Candidates among crystals that contain yttrium for a required band gap

Calculations with WC in SIESTA were performed for one candidate at a time, in order to identify among 14 crystals that contain yttrium one whose band gap is 1.4 eV, within 0.2 eV. The candidates are listed below together with their known mean atomic mass.

| candidate | structure | mean atomic mass (u) |
|---|---|---|
| YF3 | Fm-3m | 36.5 |
| LaY2ScO6 | P3m1 | 45.8 |
| YTlS2 | R-3m | 89.4 |
| YN | WC type | 51.5 |
| YAl3N4 | Pm-3m | 28.2 |
| YZrHf2 | Pmm2 | 134.3 |
| YHg | CsCl type | 144.7 |
| Y3MgTl2 | P-3m1 | 116.6 |
| Y3InAs2Br6 | Fmmm | 84.2 |
| Y2HfTiO7 | Cm | 46.9 |
| YAlO3 | R-3c | 32.8 |
| NaYS2 | R-3m | 44.0 |
| Li2LuYF8 | I-4 | 35.8 |
| YTlTe2 | R-3m | 137.1 |

Earlier results for crystals that contain yttrium show that those with a higher mean atomic mass mostly have a smaller band gap. This relation was used to guide the choice of candidates. The search was begun with YTlTe2, for which 0.4 eV was obtained. As the value fell short of the target, Y3MgTl2, whose mean atomic mass is lower at 116.6 u, was calculated next and gave 0.0 eV. The calculation for Y3MgTl2 contradicted the rule of thumb by moving away from the target. Other factors besides the mean atomic mass are therefore involved, and the search was continued. A crystal with a lower mean atomic mass was needed after this low value, and Y3InAs2Br6, at 84.2 u, was calculated, giving 0.0 eV. This result is too low, so a candidate with a lower mean atomic mass was taken next: YN, with a mean atomic mass of 51.5 u. It gave 0.0 eV. Too low a result led to the choice of a crystal with a lower mean atomic mass, namely YAl3N4 (28.2 u), which yielded 1.4 eV. This crystal is thus the one that was looked for, and no further candidates were calculated.